## A search among crystals of space group I-42m that contain selenium for a given effective electron mass

The task is to identify which of 12 crystals of space group I-42m that contain selenium has an effective electron mass within 0.005 mₑ of 0.076 mₑ, calculating the effective electron mass with r2SCAN in the unnamed plane-wave code for one candidate at a time. The table below lists the band gap of every candidate, taken from earlier calculations.

```
candidate   band gap (eV)
CdAg2SiSe4            0.8
Mg2GaCuSe4            1.4
GaCd2AgSe4            0.9
Zn2AlAgSe4            1.7
Mg2GaAgSe4            2.0
InCd2AgSe4            0.7
AlCd2AuSe4            0.7
AlAgHg2Se4            0.4
MgCu2SiSe4            1.2
Ca2GaAgSe4            1.7
Mg2AlAgSe4            2.4
AlCd2AgSe4            1.3
```

Within crystals of space group I-42m that contain selenium, earlier results link a larger band gap to a larger effective electron mass in most cases. Candidates are chosen with this in mind.

1. Candidate 1, Ca2GaAgSe4, yields 0.228 mₑ.
2. To bring the value down, AlAgHg2Se4 is chosen for its smaller band gap of 0.4 eV. It yields 0.058 mₑ.
3. That is too low, so a crystal with a larger band gap comes next: InCd2AgSe4, with a band gap of 0.7 eV. It gives 0.079 mₑ.

This is the crystal the search was looking for.